# Volume per atom of KAgBr2 (P-3m1) as a function of biaxial strain in the (0001) plane

We determine, with PBEsol calculations in Quantum ESPRESSO, the biaxial strain in the (0001) plane that brings the volume per atom of KAgBr2 (P-3m1) to 28.239 Å³ within 0.050 Å³. The available settings are limited to -1.5, -0.75, 0, +0.75 and +1.5 %.

At 0 %, the first run yields 28.005 Å³. So far the value is too low. The next setting, +1.5 %, is chosen on the side indicated by the fact that stretching a crystal usually gives it more volume, and it gives 28.494 Å³. A linear estimate from the last two runs places the target near +0.72 %. The closest setting that can be run is +0.75 %, and it gives 28.247 Å³. This meets the target of 28.239 Å³ within the tolerance, and no further runs are needed.